### Searching crystals of space group Cm that contain carbon for a chosen density

This search goes through 10 crystals of space group Cm that contain carbon to find a density of 6.9 g/cm³, within 0.3 g/cm³. One candidate is calculated at a time, using PBE in VASP.

The table below gives the mean atomic mass of each candidate, known in advance.

```
candidate    mean atomic mass (u)
ZrHfSi8C10                     31
Si3Pb2C5                       56
HfTiCN                         63
Hf2Ta3CrC6                     85
Sc3NiBC3                       30
Zr2Hf4C3N3                     81
Si4Ge2Sn3C3                    54
Hf2Ta4WC7                      96
GeSn3C6                        50
WMo6C7                         60
```

In crystals of space group Cm that contain carbon, as earlier results show, the density mostly rises with the mean atomic mass: a higher mean atomic mass goes with a higher density. This guides the search.

The search starts with Si4Ge2Sn3C3, which gives 4.8 g/cm³. Since the value is too low, HfTiCN is chosen next for its higher mean atomic mass, 63 u. It gives 9.4 g/cm³. The value lies above the target, so the next candidate needs a lower mean atomic mass. Si3Pb2C5, with 56 u, gives 7.0 g/cm³. That settles it: this is the crystal that was looked for.